### Thickness of a film with (110) faces required for a given work function of YRh (CsCl type)

This search looks for the thickness of a film with (110) faces that gives YRh (CsCl type) a work function of 3.626 eV, allowing 0.004 eV. All runs are done in GPAW with PBEsol. For this search, runs are limited to 4.8, 9.6, 14.4 and 19.1 Å.

At 9.6 Å, the first calculation yields 3.616 eV. The value is too low. With a single run the direction is unknown, so a second run follows at 4.8 Å, giving 3.380 eV. Wrong direction. The next setting, 14.4 Å, lies on the opposite side and yields 3.625 eV. With this result inside the tolerance of the target, the search is complete.